**Locating the thickness of a film with (11-20) faces that yields a desired electron affinity for AlInSbAs (P3m1)**

For AlInSbAs (P3m1), we vary the thickness of a film with (11-20) faces until the electron affinity matches 3.730 eV to within 0.030 eV, calculated with PBEsol in VASP 6.6.1. Runs can be carried out only at 4.3, 8.6, 13 and 17.3 Å, with no intermediate settings.

The search begins at 13 Å, with a result of 4.144 eV.

This is too high, and one run does not show which direction lowers it. A second run at 17.3 Å gives 4.276 eV.

That step was in the wrong direction. A run on the opposite side, at 4.3 Å, yields 3.728 eV.

The result is close enough to the target of 3.730 eV, so no further runs are needed.